# Screening crystals that contain tin by maximum zone-centre phonon frequency without LO shift

Target: a maximum zone-centre phonon frequency without LO shift of 185.4 cm⁻¹, within 10.0 cm⁻¹. The candidates are 11 crystals that contain tin. We run PET-OMAD-S calculations in UPET 0.3.1, one crystal after another. The table below shows the mean nearest-neighbour distance for each candidate. These values come from earlier calculations.

```
candidate           mean nearest-neighbour distance (Å)
SiSnS4 (I-4)                                     2.1803
ZnSnP2 (I-42d)                                   2.4002
HgSnTeSe (R3m)                                   2.9412
Hf3Ge5Sn2 (R3m)                                  2.6198
Si5Ge3Sn2 (R3m)                                  2.4405
Sn4Se3S5 (Cm)                                    2.6102
TaMoSnC (Pmm2)                                   2.1881
SiSnP2 (I-42d)                                   2.3838
Ag3Sn (Cu3Au type)                               2.9508
Cu2AuSn3 (C2/m)                                  2.6315
MgAu2SnS4 (I-4)                                  2.4562
```

Earlier results for crystals that contain tin show a trend. Those with a larger mean nearest-neighbour distance mostly have a lower maximum zone-centre phonon frequency without LO shift. We use this to guide the choice.

Candidate 1 is Si5Ge3Sn2. It gives 460.9 cm⁻¹. The result is above the target. The next candidate should have a larger mean nearest-neighbour distance. We take HgSnTeSe, whose mean nearest-neighbour distance is 2.9412 Å, and get 127.3 cm⁻¹. Below target. The next choice is Cu2AuSn3, with a smaller mean nearest-neighbour distance of 2.6315 Å. Its result is 228.9 cm⁻¹. The mean nearest-neighbour distance range left open by the search is 2.6315 Å to 2.9412 Å. This range follows from the results so far and the rule used to pick candidates. There are no untried candidates inside it. The search therefore ends here, after three runs. Of the crystals tried, Cu2AuSn3 came closest with 228.9 cm⁻¹.